# Identification of a crystal of prescribed density among crystals of space group Pm-3m that contain boron

The task is to find, among 11 crystals of space group Pm-3m that contain boron, one whose density equals 3.663 g/cm³ within 0.400 g/cm³. Each candidate is calculated in turn with UPET at the PET-MAD-S 1.6 level. The following table gives the mean atomic mass, already known, for every candidate.

\begin{tabular}{lr}
\hline
candidate & mean atomic mass (u) \\
\hline
Sc3InB & 52.1 \\
ScZn3B & 50.4 \\
Zr4BN3 & 52.2 \\
Ti3AlB & 36.3 \\
KB6 & 14.9 \\
Ti4BN3 & 30.5 \\
Hf4BN3 & 95.8 \\
LaPd3B & 93.8 \\
SrB6 & 21.8 \\
ScPt3B & 128.2 \\
LuB6 & 34.3 \\
\hline
\end{tabular}

The choice is guided by earlier results for crystals of space group Pm-3m that contain boron, in which the density is mostly higher where the mean atomic mass is higher.

The first crystal calculated is LaPd3B, with a density of 9.228 g/cm³. The value exceeds the target. Next, ScZn3B is chosen for its lower mean atomic mass (50.4 u), and 5.768 g/cm³ is obtained. A straight line through the last two results puts the target at a mean atomic mass of about 24.0 u. Of the remaining candidates, SrB6 comes nearest (21.8 u) and gives 3.452 g/cm³. The crystal looked for is thus identified, its result matching the target of 3.663 g/cm³.